Among 11 crystals that contain tungsten, we look for a formation energy of -0.4577 eV/atom, within 0.1000 eV/atom. The formation energy of each candidate is calculated in turn, with PBEsol in Quantum ESPRESSO. Earlier calculations provide the mean nearest-neighbour distance for all candidates, listed here.

```
candidate   structure  mean nearest-neighbour distance (Å)
WSiC2             R3m                               1.9258
WMoO6            Pmm2                               1.8177
NbWCO            P3m1                               2.0219
ZrHf2WN4        P-3m1                               2.2408
NbW2            P-3m1                               2.7562
W2MoSi6          Fmmm                               2.5889
WMo2Si2Ge4       C2/m                               2.6211
HfTiW2O8         Cmmm                               1.9865
Ti2VWO8          Pmmm                               1.9406
W5Te8            C2/m                               2.6861
TiWO5            I4mm                               1.8486
```

The search is guided by a trend seen in earlier results for crystals that contain tungsten, where a larger mean nearest-neighbour distance mostly goes with a higher formation energy.

We start with NbW2. Its formation energy is -0.0664 eV/atom. That is too high, so we turn to a crystal with a smaller mean nearest-neighbour distance: WMo2Si2Ge4, with 2.6211 Å. It gives -0.2823 eV/atom. The linear estimate gives a mean nearest-neighbour distance of about 2.5113 Å. The nearest candidate left is W2MoSi6, whose mean nearest-neighbour distance is 2.5889 Å, and its result is -0.4994 eV/atom. This crystal is the one we were looking for, since its result lies within the tolerance of the target.